## Search over share of W replaced by Bi for the target density of states near the Fermi level of TiTaW2 (P2/m)

For TiTaW2 (P2/m), we vary the share of W replaced by Bi and calculate the density of states near the Fermi level with r2SCAN in the unnamed code until it meets 0.723 states/eV per atom, within 0.010 states/eV per atom. The search is limited to the settings 0, 6.25, 12.5 and 25 %.

The search begins at 6.25 %, with a result of 0.938 states/eV per atom. This is too high, and one run does not show which way to move, so the second run goes to 12.5 %. It gives 0.850 states/eV per atom. A straight line through the two latest results meets the target near 21.5 %, so the next run uses 25 % and returns 0.725 states/eV per atom. The target of 0.723 states/eV per atom is met within the tolerance, so no further run is needed.